Which pressure brings the mean nearest-neighbour distance of NbV2WSi8 (Pmmm) to 2.564 Å, give or take 0.002 Å? The answer comes from PBE calculations in VASP 6.6.1. At present, the runs are limited to 0, 2, 4 and 8 GPa.

Starting at 8 GPa gives a value of 2.540 Å. The value so far is too low. Since pressure usually brings the atoms closer together, the next run uses 4 GPa, which gives 2.556 Å. By a linear estimate from the last two runs, the target lies at about 2.0 GPa. Running at 2 GPa, the nearest available setting, gives 2.564 Å. That result is close enough to 2.564 Å, and the search stops after three runs.

Each run mentioned so far is given below, in order of execution.

| pressure (GPa) | mean nearest-neighbour distance (Å) |
|---|---|
| 8 | 2.540 |
| 4 | 2.556 |
| 2 | 2.564 |